The volume per atom of crystals that contain cadmium and the search for a target value

This section describes a search among 12 crystals that contain cadmium for a volume per atom of 11.596 Å³, allowing 0.800 Å³. Candidates are calculated one at a time with PBEsol in VASP 6.6.1. As a guide, the following table lists the known mean atomic mass of each candidate.

```
candidate     structure  mean atomic mass (u)
Al2CdSnSb4           Cm                 96.52
Zn3CdSeS3            Pm                 60.46
Cd4SeS3           P-43m                 78.10
In2CdSe4          P-42m                 93.99
ZnCd2S3            P3m1                 64.40
CdGeAs2            Aem2                 83.72
Cd4HgTe3Se2        Imm2                119.10
MgZnCd2Se4           P1                 78.80
Ba3CdO4            Amm2                 73.55
Cd3Ni        Cu3Au type                 98.98
CdSnB4             Pmmm                 45.73
Mg6ZnCdO8            Cm                 28.23
```

We know from earlier results that, within crystals that contain cadmium, a higher mean atomic mass usually comes with a larger volume per atom, and we let this guide the choice. Starting with ZnCd2S3, we obtain a volume per atom of 22.879 Å³. Too high. Following the rule of thumb, we move to a lower mean atomic mass and calculate Mg6ZnCdO8 (28.23 u), which gives 12.374 Å³. With this value inside the tolerance, the search is complete after two runs, and this crystal is the one sought.